A computational search of crystals that contain aluminium for a specified formation energy

Using PET-MAD-S 1.6 in UPET, we calculate the formation energy of 14 crystals that contain aluminium in sequence until one reaches -0.915 eV/atom within 0.060 eV/atom.

Previous calculations provide the following values of mean nearest-neighbour distance for the candidates:

```
candidate            mean nearest-neighbour distance (Å)
YScAl2N4 (P2/m)                                     2.14
AlGaBAs3 (P3m1)                                     2.27
Al2GaBN4 (P3m1)                                     1.77
Al7P3N4 (R3m)                                       2.02
Al4Ag3 (Amm2)                                       2.70
MgAl2Cu (Cmcm)                                      2.52
Al3Ga5N8 (P3m1)                                     1.92
Al2Ga3InAs4P2 (P1)                                  2.42
AlInSbP (Pmm2)                                      2.53
AlIn4As2N3 (R3m)                                    2.21
Y2ScAlN4 (P2/m)                                     2.26
Zr2Al3C4 (P6_3/mmc)                                 2.11
ScAlP2 (P-4m2)                                      2.44
TiAlIrW (F-43m)                                     2.68
```

Prior data on crystals that contain aluminium link a larger mean nearest-neighbour distance with a higher formation energy in most cases. This relation directs the search. First, AlGaBAs3 is calculated, yielding -0.186 eV/atom. Too high: the next candidate needs a smaller mean nearest-neighbour distance. Al3Ga5N8, at 1.92 Å, yields -1.038 eV/atom. A straight line through the last two results puts the target at a mean nearest-neighbour distance of about 1.97 Å. Of the remaining candidates, Al7P3N4 comes nearest (2.02 Å) and gives -0.912 eV/atom. After three runs, this crystal is identified as the one sought.